For PdSe2 (Pa-3), we look for the thickness of a film with (001) faces at which the mean nearest-neighbour distance equals 2.4690 Å to within 0.0010 Å. Each run uses MACE-MPA-0 in MACE 0.3.16. Runs are possible only at 6.3, 9.5, 12.7 and 15.8 Å, so the answer is limited to these settings.

A first run at 9.5 Å yields 2.4613 Å.

This is too low, and one run does not show which way to go. A second run at 12.7 Å gives 2.4690 Å. At 12.7 Å the result, 2.4690 Å, is close enough to 2.4690 Å. That ends the search after two runs.